This search goes through 13 crystals that contain aluminium to find an elastic constant C11 of 440.2 GPa, within 10.0 GPa. One candidate is calculated at a time, using PBE+D3(BJ) in the unnamed code. Previous calculations provide the mean nearest-neighbour distance for all candidates:

```
candidate    structure  mean nearest-neighbour distance (Å)
Al4B4AsP3N4      P-6m2                                1.829
Al8Se5S3          P3m1                                2.400
Al2TeSe          P-6m2                                2.547
Al4TeSe2S         P3m1                                2.472
Al4Se3S           P3m1                                2.418
Al4Te2SeS         P3m1                                2.517
Al2SeS           P-3m1                                2.382
Al2TeSe            R3m                                2.548
Al2SeS           P-6m2                                2.382
AlSbTeSe2          R3m                                2.732
Al4TeSeS2         P3m1                                2.439
AlBPN            P-6m2                                1.823
Al3Ga5Se8         P3m1                                2.463
```

Among crystals that contain aluminium, a larger mean nearest-neighbour distance mostly goes with a lower elastic constant C11, according to earlier results. The search uses this as a guide.

1. First comes Al4TeSe2S, with an elastic constant C11 of 90.2 GPa.
2. The result is below the target. A crystal with a smaller mean nearest-neighbour distance is next, AlBPN at 1.823 Å, and it gives 443.0 GPa.

That settles it: this is the crystal that was looked for.